## Finding the pressure that gives SrTe (rock salt) a chosen phonon-limited hole mobility at 300 K

We want to find the pressure at which SrTe (rock salt) has a phonon-limited hole mobility at 300 K of 61.8 cm²/(V s), give or take 0.8 cm²/(V s). To do so, we run calculations with PBEsol in Quantum ESPRESSO 7.5. The mobility also draws on other calculations: HSE06 bands from VASP, and GGA electron–phonon couplings from Quantum ESPRESSO. It helps to keep in mind that the calculations cover just 0, 0.5, 1 and 2 GPa, and nothing beyond these settings.

At 0 GPa, the starting point, the result is 53.5 cm²/(V s). The first run already used a setting at one end of the available range, and its result came out too low. That leaves only settings on one side to try, so the next run uses 1 GPa. It gives 61.3 cm²/(V s). That result lies within the tolerance, and the search ends here, after two runs.